Finding the share of Sc replaced by Y that gives CuScO2 (R-3m) a target lattice parameter c

The aim is to find the share of Sc replaced by Y at which CuScO2 (R-3m) has a lattice parameter c of 5.9836 Å to within 0.0030 Å, using HSE06 in the unnamed code. Calculations can only be run at the following settings: 0, 33.3, 66.7 and 100 %.

We started at 66.7 %, which gives 6.0227 Å.

The value is above the target. With only one point the direction is unclear, so a second run at 0 % was made, giving 5.9823 Å. Close enough to 5.9836 Å, so the search is complete.